# Tuning the mean nearest-neighbour distance of KGdIr2S6 (P4/mmm) by pressure

The goal is a mean nearest-neighbour distance of 2.4858 Å for KGdIr2S6 (P4/mmm), within 0.0010 Å. The setting varied is the pressure. Calculations use PBE in the unnamed code. The available settings are limited to 0, 1, 2 and 4 GPa.

Run one uses 0 GPa. It yields 2.5150 Å. The current value is too high. It is known that pressure usually brings the atoms closer together. The search therefore moves to 2 GPa, which gives 2.4994 Å. A linear estimate from the last two runs puts the target near 3.7 GPa. The closest setting that can be used is 4 GPa. It gives 2.4853 Å. The result matches the target of 2.4858 Å within the tolerance. No further runs are needed.

All runs from this workflow are collected in the following table. They appear in the order of execution.

```json
[
  {"pressure (GPa)": 0, "mean nearest-neighbour distance (Å)": 2.5150},
  {"pressure (GPa)": 2, "mean nearest-neighbour distance (Å)": 2.4994},
  {"pressure (GPa)": 4, "mean nearest-neighbour distance (Å)": 2.4853}
]
```